Finding the share of Y replaced by Bi at which YCuO2 (R-3m) reaches a chosen lattice parameter a

This part asks at which share of Y replaced by Bi the lattice parameter a of YCuO2 (R-3m) comes to 3.70 Å, with a tolerance of 0.01 Å. To answer this, calculations were run with SevenNet-0+D3(BJ) in SevenNet 0.13.0. It should be kept in mind that runs are possible only at 0, 33.3, 66.7 and 100 %.

At 66.7 %, the first calculation gives 3.64 Å.

This is too low, and one run alone does not show which way to go, so a second run is made at 0 %. It gives 3.53 Å.

This moved away from the target, so the next run goes in the other direction, to 100 %. This gives 3.70 Å.

The result is within the tolerance, so the search is complete after three runs.

For reference, the runs described so far are summarised below in the order in which they were done.

| share replaced (%) | a (Å) |
|---|---|
| 66.7 | 3.64 |
| 0 | 3.53 |
| 100 | 3.70 |